Selection of crystals that contain silicon by volume per atom

For 9 crystals that contain silicon, the volume per atom is calculated successively with PET-OMat-S in UPET 0.3.1 until one is found with a value of 16.099 Å³, within 0.400 Å³. The table below gives the mean atomic mass, known in advance, for every candidate.

```
candidate    structure  mean atomic mass (u)
Hf3Si3N8          Imm2                 52.27
SiGe2Pb           P3m1                 95.14
Re2Si           I4/mmm                133.50
Ti5Si3          I4/mcm                 40.45
CrMoSi2           P2_1                 51.03
GeSiC2            C2/m                 31.18
Co2NiRuSi8        Cmmm                 41.86
Ti3Co3Si2Ge      P-62m                 49.91
Si3As4           I-43d                 54.85
```

The choice of candidates rests on earlier findings for crystals that contain silicon, according to which their mean atomic masses and volumes per atom mostly increase together.

The first candidate is Hf3Si3N8, and its volume per atom comes out at 11.320 Å³. As the result is too low, SiGe2Pb is chosen next, its mean atomic mass of 95.14 u being higher. It produces 27.281 Å³. A linear estimate from the last two results puts the target near a mean atomic mass of 65.11 u. Of the candidates still available, Si3As4, at 54.85 u, is closest, and its calculation yields 21.689 Å³. Taken together with the guiding rule, the results place the mean atomic mass of the desired crystal between 52.27 u and 54.85 u, in keeping with the target of 16.099 Å³. No candidate yet to be examined has a mean atomic mass in this range, and the search therefore concluded without a result. Of the crystals computed, Hf3Si3N8 came closest, with 11.320 Å³.